The band gap of B8SbAsP6 (Amm2) as a function of strain along [001] under uniaxial stress

The study seeks the strain along [001] under uniaxial stress at which B8SbAsP6 (Amm2) has a band gap of 1.226 eV, within 0.030 eV. We run HSE06 in VASP to find it. Runs are available at -3.6, -2.4, -1.2 and 0 % and at no other setting.

A first calculation at 0 % gives 1.722 eV.

With the first run at an end setting already too high, the search continues in the one direction left open. It tries -1.2 % and obtains 1.639 eV.

The value moves toward the target without reaching it, so the next run goes further, to -2.4 %, and yields 1.426 eV.

Drawing a straight line through the last two results places the target near -3.5 %. We take -3.6 %, the nearest setting we can use, and obtain 1.205 eV.

This falls inside the tolerance, and no further run is needed.